Our goal here is a volume per atom of 19.206 Å³ for WSe2 (P6_3/mmc), within 0.050 Å³. We vary the biaxial strain in the (0001) plane and calculate each setting with GFN1-xTB in tblite. Here the calculations cover 0, +1, +2 and +3 % and no other settings.

At 0 %, our first calculation gives 18.851 Å³.

Right now we are too low. Here the physics helps: stretching a crystal usually gives it more volume. That points us to +1 %, which gives 19.173 Å³.

This one lands close enough to 19.206 Å³, inside the tolerance, and the search ends.